Calculations at the PBEsol level in the unnamed code were used to locate the pressure at which ZnS (R3m) attains a maximum zone-centre phonon frequency without LO shift of 361.08 cm⁻¹, to within 3.00 cm⁻¹. Runs can be carried out only at 0, 3, 6 and 9 GPa, with no intermediate settings.

A first calculation at 9 GPa gives a value of 382.53 cm⁻¹. With the first run placed at one end of the range of settings and its result too high, all remaining candidates lie on a single side. Among them, 6 GPa comes next, and it gives 368.33 cm⁻¹.

The value approaches the target but does not yet reach it. Going further, to 0 GPa, gives 337.90 cm⁻¹. Since the target falls between the values at 0 GPa and 6 GPa, we chose 3 GPa, which lies in between, and obtained 353.18 cm⁻¹. The target of 361.08 cm⁻¹ lies between the results for the neighbouring settings 3 GPa and 6 GPa, but neither result is within the tolerance. The closer of the two is 6 GPa, with 368.33 cm⁻¹, and a straight line between the two results reaches the target at about 4.6 GPa.